Which strain along [0001] under uniaxial stress gives TaWN2 (P3m1) the uniaxial stress we want?

At which strain along [0001] under uniaxial stress does the uniaxial stress of TaWN2 (P3m1) reach −3.37 GPa, within 0.60 GPa? I answer this with LDA calculations in SIESTA. For this exercise, runs are possible at -2, -1, +1 and +2 % only.

Starting at +2 %, I obtain 6.44 GPa. With the value too high, I look at what we know: more stretching needs more tensile stress. This points me to +1 %, and that run gives 3.16 GPa. The linear estimate from the last two runs is about −1.0 %. I use −1 %, the nearest available setting, which gives −3.23 GPa. Close enough: the search finishes here, after three runs in total.